Goal: find the biaxial strain in the (0001) plane at which MoSnSe2S2 (P3m1) has a density of 5.723 g/cm³ (±0.008 g/cm³). All runs used PBE+D3(BJ) in VASP. Runs are only available at -0.8, 0, +0.8 and +1.6 %.

At 0 % the result is 5.828 g/cm³. Since stretching a crystal usually lowers its density and the value so far is too high, +0.8 % is the next setting to try. It gives 5.773 g/cm³.

The last two runs, joined by a straight line, put the target near +1.53 %. The closest available, +1.6 %, gives 5.723 g/cm³. Close enough to 5.723 g/cm³, so that ends the search after three runs.

The runs described above, in order:

| strain (%) | density (g/cm³) |
|---|---|
| 0 | 5.828 |
| 0.8 | 5.773 |
| 1.6 | 5.723 |